Search among crystals of space group P3m1 that contain phosphorus for a specified value of the transverse speed of sound

Calculations with PET-OMAD-S in UPET 0.3.1 are used to find, among 12 crystals of space group P3m1 that contain phosphorus, a crystal whose transverse speed of sound equals 3.707 km/s to within 0.070 km/s. Only one candidate is calculated at a time. For each candidate, the volume per atom has been obtained in earlier calculations. These values are collected in the table below.

\begin{tabular}{lr}
\hline
candidate & volume per atom (Å³) \\
\hline
Al3SbAsP & 23.918 \\
Al3BAs2P2 & 19.359 \\
AlGaBP3 & 17.238 \\
Ga3AsP2 & 20.938 \\
In3AsP2 & 26.326 \\
Al3In3As5P & 25.019 \\
Al2GaAs2P & 21.978 \\
In3SbAsP & 29.248 \\
Al3AsP2 & 21.242 \\
In6SbAs4P & 28.758 \\
InBPN & 13.748 \\
GaIn2P3 & 23.645 \\
\hline
\end{tabular}

Earlier results for crystals of space group P3m1 that contain phosphorus show that those with a larger volume per atom mostly have a lower transverse speed of sound. This was used to guide the choice of candidates.

Starting with Al2GaAs2P, a value of 3.154 km/s is obtained. A crystal with a smaller volume per atom is required because the result lies below the target. AlGaBP3, with a volume per atom of 17.238 Å³, is calculated next and gives 4.100 km/s. From a linear estimate, a volume per atom of about 19.207 Å³ is expected to give the target. The calculation is therefore performed for Al3BAs2P2 (19.359 Å³), the closest remaining candidate, giving 3.675 km/s. This is within the tolerance of the target, 3.707 km/s, and this crystal is therefore identified as the one sought. The search ended after three runs.